## Matching a set formation energy within a group of crystals of space group C2/m

Search over 11 crystals of space group C2/m for a formation energy of -0.71 eV/atom within 0.10 eV/atom. Method: PBE in Quantum ESPRESSO, one candidate per run.

Already available for all candidates is the mean atomic mass:

| candidate | mean atomic mass (u) |
|---|---|
| Li2ZrNiO4 | 28.5 |
| TaAsP | 95.6 |
| ZrTiO4 | 33.8 |
| Ta2WMo2 | 147.5 |
| YInN2 | 57.9 |
| PdBi2 | 174.8 |
| CuAu4 | 170.3 |
| MgMnS2 | 35.8 |
| YSc5N6 | 33.1 |
| Ta2S5 | 74.6 |
| Cs4RbF5 | 71.2 |

Among crystals of space group C2/m, a higher mean atomic mass has mostly gone with a higher formation energy in earlier results, and the choice follows this.

For PdBi2, tried first, the formation energy comes out at -0.23 eV/atom. Too high, hence Ta2WMo2, with mean atomic mass 147.5 u, which is lower. It gives -0.10 eV/atom. Against the rule of thumb, Ta2WMo2 lands further from the target. Mean atomic mass alone does not decide, and the search goes on. To come down, the search turns to a lower mean atomic mass: TaAsP (mean atomic mass 95.6 u) yields -0.57 eV/atom. A linear estimate places the target near a mean atomic mass of 80.1 u. Of the remaining candidates, Ta2S5 (74.6 u) is closest and yields -0.70 eV/atom. This matches -0.71 eV/atom within the tolerance, so this crystal is the one looked for.